### Finding the biaxial strain in the (11-20) plane that gives Ba3SrSi8 (R32) its wanted volume per atom

Calculations with PET-OMat-S in UPET 0.3.1 tell us at which biaxial strain in the (11-20) plane the volume per atom of Ba3SrSi8 (R32) equals 25.05 Å³ within 0.05 Å³. The available runs use -1.6, -0.8, 0, +0.8 and +1.6 %, and nothing lies in between.

A first run at 0 % returns 25.33 Å³. The current result is too high. Since stretching a crystal usually gives it more volume, the next run moves to -0.8 %, which gives 25.08 Å³. The search ends here, since the result matches 25.05 Å³ within the tolerance.